Using PBE in VASP 6.6.1, we calculate the effective electron mass of one candidate after another from 12 crystals that contain niobium until one comes within 0.09 mₑ of 1.71 mₑ.

Previous calculations provide the band gap of each candidate, and the table below gathers them together.

| candidate | structure | band gap (eV) |
|---|---|---|
| NbAlO4 | Cmc2_1 | 3.1 |
| Nb2SbO7F | Amm2 | 0.9 |
| TaNbTl6Se8 | P-43m | 2.1 |
| Lu2TaNbO8 | C2 | 3.6 |
| KNaNbSbO6 | Pmmm | 1.4 |
| Li2NbPO6 | R3 | 3.1 |
| KNbS3 | R3m | 0.5 |
| TaNbAs2O10 | Pmc2_1 | 2.7 |
| NbPbAsO6 | P312 | 1.3 |
| Ta2NbPO10 | Amm2 | 3.2 |
| ScNbO4 | Pmc2_1 | 3.1 |
| AgNbO3 | R-3 | 2.3 |

Within crystals that contain niobium, earlier calculations suggest that a larger band gap usually comes with a larger effective electron mass. That tendency guides which candidate is tried next.

We start with KNaNbSbO6. Its effective electron mass is 0.29 mₑ. The result is below the target. We therefore move to a larger band gap and take NbAlO4 (3.1 eV), which gives 2.48 mₑ. The result is above the target. We therefore move to a smaller band gap and take AgNbO3 (2.3 eV), which gives 1.73 mₑ. Since this agrees with 1.71 mₑ, the crystal sought has been found, after three runs.